For GaAlN2 (P4/mmm), I searched for the biaxial strain in the (001) plane that brings the density to 5.67 g/cm³ ± 0.02 g/cm³. All runs used PBEsol+D3 in SIESTA. I can only run calculations at the following settings: -2.4, -1.2, 0, +1.2 and +2.4 %.

At 0 %, the first result was 5.83 g/cm³. The value so far is too high. Since stretching a crystal usually lowers its density, I moved to +2.4 %, which gave 5.66 g/cm³. The result lies within the tolerance of the target, so no further runs are needed.